A density of 9.7 g/cm³, within 0.2 g/cm³, is the target. The 11 candidates are crystals of three elements, and each is calculated individually with PET-OMat-S in UPET 0.3.1. The mean atomic mass of each candidate is already known and listed below.

```
candidate         mean atomic mass (u)
MnCr2Fe (P4/mmm)                    54
LaAlSi (I4_1md)                     65
Nb3WC2 (Cm)                         81
NdAlSi (I4_1md)                     66
AlFe2Sn (R-3m)                      64
Ta4SiC3 (Pm-3m)                     98
ZrWGe2 (Immm)                      105
Co2Ni4P3 (Amm2)                     50
KNa2As (Heusler)                    40
Fe3Co5B4 (Amm2)                     42
CrMo5N6 (P-3m1)                     51
```

Among crystals of three elements, a higher mean atomic mass mostly goes with a higher density, as earlier results show. The search uses this to choose the next candidate.

Beginning with CrMo5N6, the calculated density is 8.7 g/cm³.

A result that is too low calls for a higher mean atomic mass. The candidate MnCr2Fe has 54 u. It yields 7.9 g/cm³.

The result for MnCr2Fe runs against the expected trend. Thus the mean atomic mass is not the only factor. Since the result is too low, NdAlSi is chosen next for its higher mean atomic mass of 66 u. It yields 5.1 g/cm³.

With NdAlSi, the search moved away from the target despite the rule of thumb. The mean atomic mass is only part of the picture. Being below the target, this calls for a candidate with a higher mean atomic mass. Ta4SiC3, at 98 u, gives 12.9 g/cm³.

A straight line through the last two points indicates a mean atomic mass of about 85 u, and Nb3WC2, whose mean atomic mass of 81 u is the nearest among the rest, returns 9.7 g/cm³.

This crystal is therefore the one that was sought.